### Screening bromine-doped crystals for a given substitution energy

The aim is to find, among 11 bromine-doped crystals, one whose substitution energy equals -0.38 eV within 0.06 eV. Candidates are calculated one at a time with rev-vdW-DF2, using Quantum ESPRESSO 7.5. The following table lists the distance to the site's neighbours of the candidates, taken from earlier calculations.

```
candidate  crystal structure                                                                defect  mean distance to neighbours (Å)
Sc2Ge2S5               P-3m1                                            Br-doped, cell of 36 atoms                           2.9288
WMoSeS3                  R3m  Br-doped, −1.5% biaxial strain in the (0001) plane, cell of 24 atoms                           2.6545
Ge2As2Te5              P-3m1                                            Br-doped, cell of 36 atoms                           3.0562
WMo2Se2S4               P3m1                                            Br-doped, cell of 36 atoms                           2.6344
TiMoTe3Se               P3m1                                            Br-doped, cell of 24 atoms                           2.6587
SbSeI                 P2_1/c                                            Br-doped, cell of 36 atoms                           2.9967
GeBi2Te4                R-3m                                            Br-doped, cell of 28 atoms                           3.1971
ZnPbS2                   R3m                                            Br-doped, cell of 28 atoms                           2.7233
MoTeSe                    Pm                                            Br-doped, cell of 24 atoms                           2.7247
WTe2                P6_3/mmc                                            Br-doped, cell of 24 atoms                           2.6305
WMo3Te4S4               P3m1                                            Br-doped, cell of 36 atoms                           2.6249
```

Among bromine-doped crystals, a larger distance to the site's neighbours mostly goes with a lower substitution energy, according to earlier results. The search uses this trend. We start with Br-doped TiMoTe3Se, which gives 0.40 eV. To lower the result, we select Br-doped Sc2Ge2S5, with a larger distance to the site's neighbours of 2.9288 Å. Its value is 1.17 eV. The result for Br-doped Sc2Ge2S5 moved away from the target, against the rule of thumb, so the distance to the site's neighbours is not the only factor. The search continues. Since the result exceeds the target, the next candidate has a larger distance to the site's neighbours. This is Br-doped GeBi2Te4 (3.1971 Å), which gives -0.34 eV. This crystal is therefore the one sought, found after three runs.